Among 8 crystals that contain scandium, we looked for one with a density of 4.6 g/cm³, within 0.1 g/cm³. The density was calculated with r2SCAN+rVV10 in the unnamed plane-wave code, candidate by candidate. For each candidate, the mean atomic mass was known in advance. The table gives it.

```
candidate,structure,mean atomic mass (u)
Sc6AlN7,C2/m,28.20
Sc2O3,C2/m,27.58
Sc4InN5,Immm,36.47
YSc5N6,C2/m,33.14
Sc2GaInGe4Te10,P3m1,102.28
Sc6InN7,C2/m,34.47
Sc3AlN4,R-3m,27.23
Sc6GaN7,C2/m,31.25
```

Earlier results for crystals that contain scandium showed a pattern. Those with a higher mean atomic mass mostly had a higher density. This guided the choice.

1. A first calculation on Sc2O3 gave a density of 3.8 g/cm³.
2. This was too low. We picked Sc6InN7, with a higher mean atomic mass of 34.47 u. The result was 5.0 g/cm³.
3. A straight line through the last two results put the target at a mean atomic mass of about 32.17 u. Of the crystals left, Sc6GaN7 came nearest, with 31.25 u. It gave 4.7 g/cm³.

The crystal matched the target. We stopped here.